The aim is to find the pressure at which the volume per atom of V2O5 (I4/mmm) reaches 13.591 Å³, within 0.080 Å³, using PBEsol calculations in VASP. The available settings are 0, 4, 8, 12 and 16 GPa, and runs at settings in between are not possible.

The search begins at 0 GPa, which gives 15.215 Å³. The value so far is too high. Because pressure lowers the volume per atom, the next run uses 4 GPa, which gives 14.796 Å³. From the last two runs, a straight line puts the target at about 15.5 GPa. Closest to that is 16 GPa, with a result of 13.626 Å³. This lies within the tolerance, so the search ends here.